At what biaxial strain in the (11-20) plane does the volume per atom of MgS (P6_3mc) come to 22.527 Å³, within 0.020 Å³? Calculations with PBEsol in VASP answer this. The available settings are limited to -2.25, -1.5, -0.75 and 0 %.

At -0.75 %, the first calculation yields 22.386 Å³.

Our current value is too low, and stretching a crystal usually gives it more volume. The search therefore moves to 0 %, which gives 22.537 Å³. This is close enough to the target, and no further runs are needed.